### Finding the strain along [010] under uniaxial stress that gives Ti3MoCN (Imm2) a target density of states near the Fermi level

We search for the strain along [010] under uniaxial stress at which the density of states near the Fermi level of Ti3MoCN (Imm2) reaches 0.54 states/eV per atom within 0.01 states/eV per atom, computing each run with PBE in SIESTA. The setup permits runs at -3, -1.5, 0, +1.5 and +3 %. No intermediate or further settings enter the calculation.

The first run, at 0 %, gives 0.51 states/eV per atom.

Too low. A single run gives no direction, so we add a run at −1.5 %, which yields 0.55 states/eV per atom.

This is close enough to the target of 0.54 states/eV per atom, and the protocol ends after two runs.

The runs bracket 0.54 states/eV per atom, and interpolation places it at approximately −1.12 %.